I look for the biaxial strain in the (001) plane at which the mean nearest-neighbour distance of NbMo5 (Cmmm) comes to 2.7017 Å, within 0.0004 Å, using PBEsol in VASP. I could only run the calculations at -1, 0, +1 and +2 %.

The run at +2 % comes first and gives 2.6937 Å. The first run uses the setting at one end of the range and gives a value that is too low. Only settings on one side remain, so +1 % comes next. It gives 2.6986 Å. A straight line through the last two runs reaches the target at about +0.4 %. The nearest available setting is 0 %, which gives 2.7001 Å. A linear estimate from the last two runs puts the target near −1.1 %, so I run at −1 %, the closest available setting. It gives 2.7017 Å. This result is within the tolerance, which ends the search after four runs.